# Crystals of 5 elements: identification of a crystal with a specified formation energy

Which of 15 crystals of 5 elements has a formation energy of −2.90 eV/atom, within 0.10 eV/atom? The formation energy is calculated with PBEsol in GPAW 26.7.0, one candidate at a time.

For every candidate the mean atomic mass is known beforehand. It is given below.

```json
[
  {"candidate": "BaSrZrHfO6 (P4/nmm)", "mean atomic mass (u)": 59.07},
  {"candidate": "Li2HgSiTeSe3 (Cc)", "mean atomic mass (u)": 75.88},
  {"candidate": "NaY3TeSeS3 (P-6)", "mean atomic mass (u)": 65.83},
  {"candidate": "ZrHf2TiVN5 (Imm2)", "mean atomic mass (u)": 61.70},
  {"candidate": "Cs2SnPbBr3Cl3 (Cmmm)", "mean atomic mass (u)": 93.78},
  {"candidate": "AlGaTeSeS (Cc)", "mean atomic mass (u)": 67.07},
  {"candidate": "ZrHfTiMoO8 (P2)", "mean atomic mass (u)": 45.13},
  {"candidate": "TiNbAl5Cu2Rh5 (P4mm)", "mean atomic mass (u)": 65.52},
  {"candidate": "Mg2Pb4TeSe4S (Amm2)", "mean atomic mass (u)": 112.75},
  {"candidate": "BaSrTiSnO6 (P4mm)", "mean atomic mass (u)": 48.75},
  {"candidate": "Sb2As2Te4SeS (Imm2)", "mean atomic mass (u)": 101.48},
  {"candidate": "CsRbPdBr5Cl (Imm2)", "mean atomic mass (u)": 84.42},
  {"candidate": "CdCu4HgSi2Se8 (Pm)", "mean atomic mass (u)": 78.45},
  {"candidate": "Rb2Zr2Au2PN3 (Fmm2)", "mean atomic mass (u)": 82.03},
  {"candidate": "HfVNi4Pd2Ge4 (I4mm)", "mean atomic mass (u)": 80.63}
]
```

Among crystals of 5 elements, earlier results indicate that a higher mean atomic mass mostly goes with a higher formation energy. The choice of candidates was guided by this. CdCu4HgSi2Se8 is calculated first: −0.32 eV/atom. Too high. Next is ZrHfTiMoO8, whose mean atomic mass is lower (45.13 u). Result: −2.91 eV/atom. With this result the search ends, since this crystal is the one being looked for.